# The band gap of MgO (rock salt) as a function of the share of Mg replaced by Zn

The question is at which share of Mg replaced by Zn the band gap of MgO (rock salt) reaches 6.32 eV, within 0.20 eV. Calculations with HSE06 in VASP provide the answer. Before the calculations, the structures were relaxed with PBE. Calculations are available only at 0, 25, 50, 75 and 100 %, so the search is confined to these settings.

At 50 %, the initial run yields 3.22 eV. Since the value falls short of the target and one run gives no indication of direction, the next calculation is placed at 0 %, yielding 6.21 eV. This is close enough to the target of 6.32 eV, and the search ended after two runs.